# Target volume per atom among crystals of two elements

One candidate at a time, BLYP+D3(BJ) calculations in GPAW give the volume per atom of 9 crystals of two elements, until one reaches 10.19 Å³ within 0.50 Å³.

Each candidate's mean atomic mass is already available, as listed below.

| candidate | mean atomic mass (u) |
|---|---|
| InTe (rock salt) | 121 |
| PtSe2 (CdI2 type) | 118 |
| HfO2 (fluorite) | 70 |
| NbC (rock salt) | 52 |
| GaAs (zinc blende) | 72 |
| BP (zinc blende) | 21 |
| NbW (rock salt) | 138 |
| NbB2 (P6/mmm) | 38 |
| TaSe2 (CdI2 type) | 113 |

In crystals of two elements, earlier results link a higher mean atomic mass mostly to a larger volume per atom. This trend guides which candidate comes next.

The volume per atom of InTe, the first candidate, comes out as 29.98 Å³. This is too high, so a crystal with a lower mean atomic mass is next: NbB2, at 38 u. It gives 8.94 Å³. A linear estimate from the last two results gives a mean atomic mass of about 43 u. The closest remaining candidate, NbC at 52 u, yields 10.94 Å³. No untried candidate has a mean atomic mass between 38 u and 52 u, the interval that the results and the search rule give for a target of 10.19 Å³. The search therefore stops here. The nearest value was 10.94 Å³, for NbC.